Among 8 films that contain titanium, one with a density of states near the Fermi level of 1.4 states/eV per atom, within 0.1 states/eV per atom, is sought. The density of states near the Fermi level is calculated for one candidate after another with LDA in GPAW 26.7.0.

The mean nearest-neighbour distance of each candidate is known from earlier calculations and is listed below.

| candidate | crystal structure | film | mean nearest-neighbour distance (Å) |
|---|---|---|---|
| TiWSi4(110) | F222 | 4.0 Å | 2.532 |
| TiTaGe2(010) | Amm2 | 7.5 Å | 2.598 |
| HfTiSi3Ge(100) | C2 | 4.3 Å | 2.480 |
| TiMo(110) | C2/m | 9.8 Å | 2.540 |
| TiSi(010) | Pnma | 5.4 Å | 2.417 |
| TiWC2(10-10) | R-3m | 4.4 Å | 1.975 |
| TiSi2(001) | Cmcm | 8.8 Å | 2.447 |
| Ti2Ag(001) | I4/mmm | 5.9 Å | 2.802 |

Earlier results for films that contain titanium show that a larger mean nearest-neighbour distance mostly goes with a higher density of states near the Fermi level. This is used to guide the choice.

1. As the first candidate, HfTiSi3Ge(100) is calculated, and its density of states near the Fermi level comes out as 0.6 states/eV per atom.
2. As the value is too low, Ti2Ag(001) is calculated next, its mean nearest-neighbour distance being larger at 2.802 Å. The result is 2.1 states/eV per atom.
3. A straight line through the last two results places the target at a mean nearest-neighbour distance of about 2.652 Å. Of the remaining candidates, TiTaGe2(010) comes nearest (2.598 Å) and gives 0.8 states/eV per atom.

No crystal was found. To reach 1.4 states/eV per atom, a mean nearest-neighbour distance between 2.598 Å and 2.802 Å would be required according to the results and the search rule, and no untried candidate has one. The value for TiTaGe2(010), 0.8 states/eV per atom, came closest.